### Screening crystals that contain indium for a prescribed density of states near the Fermi level

The question to be answered is which of 14 crystals that contain indium has a density of states near the Fermi level of 0.600 states/eV per atom, within 0.020 states/eV per atom. The density of states near the Fermi level is calculated for one candidate at a time with PBEsol in SIESTA.

The mean nearest-neighbour distance of each candidate is known from earlier calculations and is listed in the table below.

| candidate | structure | mean nearest-neighbour distance (Å) |
|---|---|---|
| GaIn2Sb3 | P-3m1 | 2.95 |
| ZnInSb | P4/nmm | 2.93 |
| Ga2InSbP2 | Imm2 | 2.45 |
| GaIn3Sb3N | Amm2 | 2.43 |
| In2Cu | P4/mmm | 2.74 |
| In4Au | Ccce | 2.85 |
| GaInSb2 | R3m | 2.71 |
| InS | Pnma | 2.59 |
| Nb2InC | P6_3/mmc | 2.39 |
| InAu3 | Fm-3m | 2.88 |
| In4Te2SeS | I-4m2 | 2.87 |
| BeInAs | P6_3/mmc | 2.54 |
| In2TeC | R3m | 2.38 |
| AlIn3Sb2N2 | Cmm2 | 2.24 |

Earlier results for crystals that contain indium show a tendency for a larger mean nearest-neighbour distance to go with a higher density of states near the Fermi level, and this tendency guides the search. A first calculation is made for In4Te2SeS, giving 0.427 states/eV per atom. This is too low, so a crystal with a larger mean nearest-neighbour distance is taken next: GaIn2Sb3, whose mean nearest-neighbour distance is 2.95 Å. It gives 0.593 states/eV per atom. This result is within the tolerance of the target, so the search among the crystals is complete.